The aim is to find the biaxial strain in the (001) plane at which AlGa5N6 (Cm) has an in-plane stress of −5.6 GPa, within 1.0 GPa. Each run is a PBE calculation in VASP. The available settings are -3, -1.5, +1.5 and +3 %, and no others can be run.

The search starts at +3 %. The result is 9.3 GPa.

So far the result is too high. It is known that more stretching needs more tensile stress. This points to −1.5 % as the next setting, which gives −5.4 GPa.

This result is close enough to the target, so no further run is needed.